The task is to identify which of 13 crystals that contain scandium has an effective hole mass of 0.73 mₑ, within 0.09 mₑ. The effective hole mass is calculated for one candidate at a time with mBJ in VASP 6.6.1. The calculations were performed on structures that had been relaxed beforehand with PBEsol.

For each candidate, the minimum direct gap is already known from previous calculations and is listed below.

| candidate | minimum direct gap (eV) |
|---|---|
| LaScNb2O8 (I-4) | 4.38 |
| ScIn2N3 (P-3m1) | 2.27 |
| ScInO3 (Cm) | 4.71 |
| YSc2AlN4 (I4/mmm) | 1.31 |
| ScInBi2O6 (R-3) | 3.86 |
| ScInO3 (R32) | 5.02 |
| Sc2Sn2Te4Se (Cm) | 0.92 |
| ScAl2InO6 (I-42m) | 3.49 |
| ScAlN2 (P4/mmm) | 1.67 |
| Mg3ScGaO6 (R3m) | 4.66 |
| Li2ScBiS4 (C2/m) | 2.23 |
| Sc2AlBiO6 (Cm) | 2.96 |
| Sc2AlInN4 (I-4m2) | 2.56 |

Earlier results for crystals that contain scandium show that those with a larger minimum direct gap mostly have a larger effective hole mass. This guides the choice of the next candidate.

The search begins with Sc2AlBiO6. Its effective hole mass is calculated as 1.40 mₑ. Since the result exceeds the target, the next candidate should have a smaller minimum direct gap. This is Li2ScBiS4 (2.23 eV), which gives 0.72 mₑ. This crystal meets the target of 0.73 mₑ within the tolerance and is the one sought.